Which of these 13 crystals that contain oxygen reaches a volume per atom of 15.7 Å³? A miss of up to 0.5 Å³ is allowed. We compute the volume per atom of one candidate after another, using PBE in VASP.

We start from the mean atomic mass, which is known for all candidates:

| candidate | mean atomic mass (u) |
|---|---|
| GdRuAsO (P4/nmm) | 87.3 |
| LiAl3O (Pm-3m) | 20.8 |
| Hf2O3 (P2_12_12) | 81.0 |
| SnPb2O3 (P4mm) | 96.9 |
| Sc2Ta3O (P6/mmm) | 108.1 |
| Be2CdO3 (P4/mmm) | 29.7 |
| Te4O (Pm-3m) | 105.3 |
| RbAl2O3 (P6/mmm) | 31.2 |
| La3YO2 (R-3m) | 89.6 |
| Nb2SnB2O (I4/mmm) | 57.0 |
| Mg3SnO (Pm-3m) | 41.5 |
| In3O2 (P-6m2) | 75.3 |
| CuO (wurtzite) | 39.8 |

For crystals that contain oxygen, earlier results link mean atomic mass and volume per atom. Where the mean atomic mass is higher, the volume per atom is mostly larger too. That steers the search. Start with CuO. The calculated volume per atom is 11.6 Å³. The value falls short. We choose Nb2SnB2O next, since its mean atomic mass, 57.0 u, is higher. It gives 15.5 Å³. This is the crystal we were looking for.